Determination of the biaxial strain in the (010) plane at which Al2Ga2SbAs3 (Cm) attains a specified density

Calculations with GFN1-xTB in tblite 0.8.0 are used to establish the biaxial strain in the (010) plane that gives Al2Ga2SbAs3 (Cm) a density of 4.56 g/cm³, to within 0.01 g/cm³. The available settings are restricted to 0, +0.75, +1.5 and +2.25 %.

Starting at 0 %, the calculation yields 4.70 g/cm³.

The current value being too high, the next setting is taken on the side indicated by the fact that stretching a crystal usually lowers its density. At +0.75 %, 4.65 g/cm³ is found.

The last two runs, joined by a straight line, put the target at roughly +2.10 %. The run is made at +2.25 %, the nearest available setting, and gives 4.56 g/cm³.

The run at +2.25 % gives 4.56 g/cm³, which satisfies the target. In all, three runs were required.